The question is which of 11 sheets that contain sulfur reaches an electron affinity of 5.73 eV, within 0.10 eV. I compute the candidates one by one with r2SCAN in GPAW. The geometries used here had been relaxed with rev-vdW-DF2 in advance. The band gap of each candidate is known from earlier calculations and is listed below.

```
candidate          form  band gap (eV)
WS2            2 layers           1.57
Ge2SeS         4 layers           1.28
Ga2FeS4        2 layers           0.59
CrSBr      single layer           1.16
Ge4Se3S    single layer           1.44
TiS2           4 layers           0.34
GeS            2 layers           1.69
CoSBr      single layer           0.26
GeSnS2         2 layers           1.03
GaSBr      single layer           1.78
HfS2           2 layers           1.02
```

Among sheets that contain sulfur, those with a larger band gap have mostly shown a smaller electron affinity in earlier results. I relied on this when selecting candidates.

My first calculation is for GaSBr and gives 4.92 eV.

Too low, so next comes Ge4Se3S with a smaller band gap of 1.44 eV, giving 3.26 eV.

The result for Ge4Se3S moved away from the target, against the rule of thumb, so the band gap is not all that counts. I continue the search. To bring the value up, I pick CoSBr, with a smaller band gap (0.26 eV), and get 5.77 eV.

So this crystal is the one I was looking for, found after three runs.